The lattice parameter c of TaN (WC type) is to reach 2.863 Å, within 0.001 Å, by choice of the pressure. Runs use r2SCAN in VASP. The settings open to calculation are 0, 3, 6 and 12 GPa, and no others.

The search starts at 0 GPa, with a result of 2.889 Å.

So far the result is too high, and because pressure usually shortens the lattice parameters, the search moves to 3 GPa: 2.882 Å.

The last two runs, joined by a straight line, put the target at about 11.1 GPa. The run at 12 GPa, nearest available, gives 2.863 Å.

This meets the target within the tolerance. The search ends after three runs.